## Identifying which of the crystals of space group P6/mmm meets a set elastic constant C33

Calculations with PBEsol in VASP were run on one candidate at a time to find which of 9 crystals of space group P6/mmm had an elastic constant C33 of 453.07 GPa, within 10.00 GPa. Earlier calculations had already given formation energy for every candidate. These values are listed below.

| candidate | formation energy (eV/atom) |
|---|---|
| LaMg2Al3 | -0.177 |
| HfB2 | -1.095 |
| MgTi3B8 | -0.839 |
| ZrB2 | -1.082 |
| SrGa2Ir3 | -0.460 |
| Hf3NbB8 | -1.020 |
| Li2Ag | -0.152 |
| SrGa2Pt3 | -0.866 |
| TiB2 | -1.125 |

Earlier results for crystals of space group P6/mmm showed that those with a higher formation energy mostly had a lower elastic constant C33. This guided the choice of candidates.

LaMg2Al3 was calculated first and gave 130.77 GPa. Being too low, the value called for a crystal with a lower formation energy. ZrB2, at -1.082 eV/atom, was chosen and gave 453.67 GPa. This crystal was within the tolerance of the target, and the search ended after two runs.